Which of 13 crystals of space group R3c that contain oxygen has a band gap of 5.23 eV, within 0.09 eV? This is answered by calculating the band gap of one candidate at a time, with HSE06 in the unnamed plane-wave code. Previous calculations provide the formation energy of each candidate. They are summarised in the table below.

| candidate | formation energy (eV/atom) |
|---|---|
| LiTaO3 | −2.803 |
| TiZnO3 | −2.510 |
| YInO3 | −2.639 |
| GdGaO3 | −2.732 |
| ScCrO3 | −3.025 |
| LiNbO3 | −2.659 |
| InBiO3 | −1.332 |
| NaTaO3 | −2.735 |
| CdSnO3 | −1.435 |
| CrBiO3 | −1.699 |
| MgTiO3 | −3.079 |
| ZnGeO3 | −1.568 |
| ZnSnO3 | −1.585 |

Within crystals of space group R3c that contain oxygen, previous results show an opposite trend between the two properties: as the formation energy increases, the band gap mostly decreases. The next candidate is chosen with this in mind.

1. First, ScCrO3 is calculated. Its band gap is 4.62 eV.
2. That is below the target. The next candidate therefore has a lower formation energy: MgTiO3, at −3.079 eV/atom, which gives 5.18 eV.

With this result the search is complete. It took two runs in total.